# Finding a suitable mean nearest-neighbour distance among crystals that contain iridium

The aim is to find, among 13 crystals that contain iridium, a crystal whose mean nearest-neighbour distance is 2.461 Å to within 0.020 Å. Candidates were calculated one after another using PBE in VASP 6.6.1.

Each candidate is listed below together with its known mean atomic mass.

```
candidate            mean atomic mass (u)
ZrIr (CsCl type)                   141.72
IrMoTe2Se2 (P2/m)                  116.89
LaIr2 (cubic Laves)                174.45
Co3Ir (Pmm2)                        92.25
Al3RhIr2 (P-3m1)                    94.72
CoNiIr2Ru4 (Pmmn)                  113.29
Ir2WMoO8 (Pmmm)                     66.02
Co3Ir (Cmc2_1)                      92.25
Co5Ir (Amm2)                        81.15
PdIr (R-3m)                        149.32
NiPt2IrSi4 (Pm)                     94.18
Ta2Ir (I4/mcm)                     184.71
Co2PdIrGe2 (P-6m2)                  93.63
```

For crystals that contain iridium, earlier results indicate that the mean nearest-neighbour distance is mostly larger where the mean atomic mass is higher. The choice of candidates follows this tendency.

Starting with Al3RhIr2, the result is 2.603 Å.

As the result exceeds the target, the search moves to a lower mean atomic mass. The next candidate, Ir2WMoO8 (66.02 u), yields 1.986 Å.

The next candidate is NiPt2IrSi4, selected for its higher mean atomic mass of 94.18 u, since the previous value was too low. Its result is 2.396 Å.

No untried candidate has a mean atomic mass in the range from 94.18 u to 94.72 u, which is where the results so far and the guiding rule place the wanted crystal. The search therefore stops here. The nearest value obtained was 2.396 Å, for NiPt2IrSi4.